My aim was to find the biaxial strain in the (001) plane for which the volume per atom of TiCoCu2 (P4mm) comes to 12.061 Å³ with an accuracy of 0.010 Å³. I did this with PBEsol in Quantum ESPRESSO 7.5. The settings available to me were 0, +0.5, +1 and +1.5 %, and no others.

The first calculation was at +0.5 %, and the result was 12.121 Å³.

The value so far was too high. Since stretching a crystal usually gives it more volume, I moved to 0 %, which gave 12.063 Å³. Since this lies within the tolerance, I took it as the final result and stopped.